I wanted to know at which biaxial strain in the (001) plane the volume per atom of Al3Ga3Ni2Pt2 (Pm) would come to 15.89 Å³, within 0.04 Å³. This was worked out with PBE calculations in the unnamed plane-wave code. Because runs were possible at -1.5, 0, +1.5 and +3 % only, the search was restricted to this set of settings.

The search began at +1.5 %, with a result of 15.61 Å³. At this point the value was too low. From physics, stretching a crystal usually gives it more volume. Following this, +3 % was run next and gave 15.90 Å³. Since this lay within the tolerance, no further runs were needed, and two runs had been made in total.